# Mean nearest-neighbour distance of BaSn2PbO6 (P4/mmm) as a function of shear strain between [100] and [001]

Calculations with PBEsol in VASP 6.6.1 were run to find the shear strain between [100] and [001] that brings the mean nearest-neighbour distance of BaSn2PbO6 (P4/mmm) to 2.2122 Å, within 0.0006 Å. Only the following settings are available for the runs: 0, +1.2, +2.4 and +3.6 %.

With the first setting, 0 %, the value is 2.2163 Å. A value that is too high, from a first run at an extreme setting, leaves settings on one side only. Next in line was +2.4 %, which gave 2.2109 Å. With the target bracketed by 0 % and +2.4 %, the run at +1.2 % follows, giving 2.2140 Å. The search ends without a match. Between +1.2 % and +2.4 %, which are neighbours among the available settings, the target of 2.2122 Å is bracketed, yet both results miss the tolerance. The nearer one belongs to +2.4 % (2.2109 Å), and linear interpolation puts the target at about +1.9 %.